I looked for the strain along [0001] under uniaxial stress that gives SiGe7 (P3m1) a mean nearest-neighbour distance of 2.4140 Å, allowing 0.0030 Å either way. The calculations use Tersoff in LAMMPS. The available runs cover -4.5, -3, -1.5 and 0 % and nothing in between.

At 0 % the result is 2.4289 Å. With the value too high, I used what is known from physics: stretching a crystal usually moves its atoms apart. That pointed me to −3 %, and the run gave 2.3961 Å. By a linear estimate from the last two runs, the target lies near −1.4 %. I run the closest available setting, −1.5 %, and get 2.4150 Å. That is close enough, so no further runs were needed.